It is asked which of 9 crystals of the CsCl type has a density of 8.7 g/cm³, within 0.2 g/cm³. The density is calculated with r2SCAN+D3(BJ) in VASP 6.6.1 for one candidate at a time. The table below lists the known mean atomic mass of each candidate.

| candidate | mean atomic mass (u) |
|---|---|
| CsI | 130 |
| LiCl | 21 |
| RbI | 106 |
| HgI | 164 |
| CsBr | 106 |
| HgCl | 118 |
| BiI | 168 |
| AlAu | 112 |
| YCl | 62 |

For crystals of the CsCl type, a higher mean atomic mass has mostly been found to go with a higher density in earlier results, and the choice of the next candidate is guided accordingly.

1. As the first candidate, YCl is taken. Its density comes out as 5.1 g/cm³.
2. Since the value falls short of the target, a candidate with a higher mean atomic mass is chosen, namely HgCl (118 u). The calculation yields 8.5 g/cm³.

With this, the crystal that was sought has been found.